# Screening crystals of three elements for a chosen value of effective hole mass

We search 16 crystals of three elements for an effective hole mass of 0.92 mₑ, within 0.08 mₑ, calculating one candidate at a time with HSE06 in the unnamed code.

Each candidate has already had its band gap calculated, and these earlier results are summarised below.

```
candidate          band gap (eV)
Zn3HgSe4 (Cm)               1.47
Mg2VO3 (Immm)               3.27
MgCdSe2 (P-4m2)             2.43
HgPb3S4 (P-43m)             0.67
Mg3BeC2 (Pn-3m)             1.39
LiInS2 (I-42d)              3.30
YScO3 (Pmn2_1)              3.74
Ga3In5Sb8 (I-4m2)           0.32
YTaO4 (P2/c)                5.76
LuNbO4 (I4_1/a)             5.49
Hg3PbS4 (P-43m)             1.19
CoPtBr6 (R-3)               1.94
Ga5In3Sb8 (I-4m2)           0.37
ScCuSe2 (I-42d)             2.16
ScGaO3 (R-3c)               5.67
ScInS2 (P6_3/mmc)           0.94
```

Within crystals of three elements, those with a larger band gap have in earlier results mostly shown a larger effective hole mass, so the band gap serves as a guide when choosing among the candidates.

ScInS2 is calculated first, and its effective hole mass is 0.29 mₑ. The value is too low. A larger band gap should help, so we take ScCuSe2, whose band gap is 2.16 eV, and obtain 1.62 mₑ. Drawing a straight line through the last two results, we expect the target near a band gap of 1.52 eV. The closest remaining candidate is Zn3HgSe4 (1.47 eV), which yields 0.31 mₑ. Taking the last two results as points on a straight line places the target at a band gap near 1.79 eV. With 1.94 eV, CoPtBr6 is the nearest remaining candidate. It gives 0.87 mₑ. This is the crystal we were looking for, so the search ends here after four runs.